The aim is to find the biaxial strain in the (001) plane at which SrRuO3 (Imma) has a volume per atom of 12.522 Å³ to within 0.020 Å³, using PBE in the unnamed plane-wave code. The settings open to us are limited to -0.75, 0, +0.75 and +1.5 %.

A first calculation at 0 % yields 12.412 Å³.

The value so far is too low. Since stretching a crystal usually gives it more volume, the next run uses +0.75 %, which gives 12.519 Å³. That falls within the tolerance, which ends the search after two runs.